**Search over biaxial strain in the (001) plane for a target volume per atom of Sc2AlN3 (Immm)**

Task: find the biaxial strain in the (001) plane at which Sc2AlN3 (Immm) has a volume per atom of 10.34 Å³ ± 0.01 Å³, using r2SCAN in the unnamed code. No setting other than -0.5, 0, +0.5 and +1 % can be run.

A first calculation at 0 % yields 10.42 Å³.

The current result is too high. Because stretching a crystal usually gives it more volume, the step goes to -0.5 %. It gives 10.34 Å³.

That meets the target 10.34 Å³ within the tolerance. Search complete after two runs.